This page records a search among 12 crystals of four elements for a shear modulus of 17.73 GPa, with a tolerance of 3.00 GPa. Each candidate is calculated in turn with SevenNet-l3i5+D3(BJ) in SevenNet. Earlier calculations provide the formation energy for every candidate, shown here.

| candidate | structure | formation energy (eV/atom) |
|---|---|---|
| Ti2SiGeO8 | I-4m2 | -2.5422 |
| Ge3SnSe4S4 | P1 | -0.3171 |
| Zn3CdHg2Se6 | Cm | -0.4565 |
| BiSbTeSe2 | R-3m | -0.2664 |
| Ca4Al6SO12 | I-43m | -3.0341 |
| Hf2SiGeO8 | I-4 | -2.9439 |
| YTaBr7F | P1 | -1.7108 |
| AlGa4As4P | Cm | -0.3610 |
| AlInCu2O4 | P-3m1 | -1.5273 |
| NaLiTa2O6 | P4/mmm | -2.6320 |
| Ba2SnPbO6 | Fm-3m | -2.0430 |
| Na3Li3CdBr8 | C2/m | -1.6160 |

In earlier work on crystals of four elements, the shear modulus has generally been lower where the formation energy is higher, so we pick candidates with that in mind.

A first calculation, for NaLiTa2O6, yields a shear modulus of 101.89 GPa.

This is above the target, so we move to a crystal with a higher formation energy, namely BiSbTeSe2 (-0.2664 eV/atom), which gives 15.71 GPa.

That matches the target of 17.73 GPa, and the search stops after two runs.